We search 12 bismuth-doped crystals that contain sulfur for a change in volume per atom of 2.55 %, within 0.20 %, using r2SCAN+D3(BJ) calculations in VASP 6.6.1, one candidate after another.

For each candidate, the distance to the site's neighbours was obtained in earlier calculations. The values are collected here.

```json
[
  {"candidate": "W4SeS7", "crystal structure": "P3m1", "defect": "Bi-doped, cell of 36 atoms", "mean distance to neighbours (Å)": 2.886},
  {"candidate": "WMoSeS3", "crystal structure": "P3m1", "defect": "Bi-doped, cell of 24 atoms", "mean distance to neighbours (Å)": 2.626},
  {"candidate": "ZrSn2SeS5", "crystal structure": "P3m1", "defect": "Bi-doped, cell of 36 atoms", "mean distance to neighbours (Å)": 3.022},
  {"candidate": "HgS", "crystal structure": "P3_221", "defect": "Bi-doped, cell of 24 atoms", "mean distance to neighbours (Å)": 2.731},
  {"candidate": "TaWS4", "crystal structure": "P-6m2", "defect": "Bi-doped, cell of 24 atoms", "mean distance to neighbours (Å)": 2.656},
  {"candidate": "ZrHfS4", "crystal structure": "P2/m", "defect": "Bi-doped, cell of 24 atoms", "mean distance to neighbours (Å)": 2.755},
  {"candidate": "TaMoSe2S2", "crystal structure": "P-6m2", "defect": "Bi-doped, cell of 24 atoms", "mean distance to neighbours (Å)": 2.683},
  {"candidate": "Hf2Sn2Se5S3", "crystal structure": "Pm", "defect": "Bi-doped, cell of 24 atoms", "mean distance to neighbours (Å)": 3.087},
  {"candidate": "Sb2AsS2", "crystal structure": "C2/m", "defect": "Bi-doped, cell of 30 atoms", "mean distance to neighbours (Å)": 2.859},
  {"candidate": "TaW3S8", "crystal structure": "Pmm2", "defect": "Bi-doped, cell of 24 atoms", "mean distance to neighbours (Å)": 2.629},
  {"candidate": "TaWSe2S2", "crystal structure": "P-6m2", "defect": "Bi-doped, cell of 24 atoms", "mean distance to neighbours (Å)": 2.916},
  {"candidate": "Zr2TeSe2S", "crystal structure": "P3m1", "defect": "Bi-doped, cell of 36 atoms", "mean distance to neighbours (Å)": 2.976}
]
```

To pick the next candidate, we use a trend seen in earlier results for bismuth-doped crystals that contain sulfur: a larger distance to the site's neighbours mostly comes with a smaller change in volume per atom.

1. As a first candidate, Bi-doped HgS gives 4.04 %.
2. With the value above the target, Bi-doped Sb2AsS2 is chosen for its larger distance to the site's neighbours of 2.859 Å. It yields 2.47 %.

This crystal matches the target of 2.55 % within the tolerance, so it is the one we were looking for.